**Screening of crystals of three elements for a chosen effective hole mass**

To find which of 8 crystals of three elements has an effective hole mass of 0.53 mₑ within 0.05 mₑ, I calculated the candidates one by one using VASP at the r2SCAN level.

The table below lists the band gap of each candidate, taken from earlier calculations.

| candidate | band gap (eV) |
|---|---|
| MgGeN2 (Pna2_1) | 3.33 |
| FePI (Pmn2_1) | 0.63 |
| TiRuTe (half-Heusler) | 1.02 |
| PbSO3 (P2_1/m) | 3.78 |
| NaAgSe (P4/mmm) | 0.42 |
| AlGaO3 (R32) | 4.91 |
| Mg3ZnSe4 (P3m1) | 2.54 |
| MgGeP2 (I-42d) | 1.74 |

The choice was guided by earlier results for crystals of three elements, in which a larger band gap mostly came with a larger effective hole mass.

A first calculation for MgGeP2 gave 0.30 mₑ. The value was too low. MgGeN2 has a larger band gap (3.33 eV) and gave 0.60 mₑ. From the last two results, a linear estimate pointed to a band gap of about 2.96 eV. Among the remaining candidates, Mg3ZnSe4 was closest, with 2.54 eV, and its result was 0.50 mₑ. That places the crystal within the tolerance, and the search among the candidates ended there.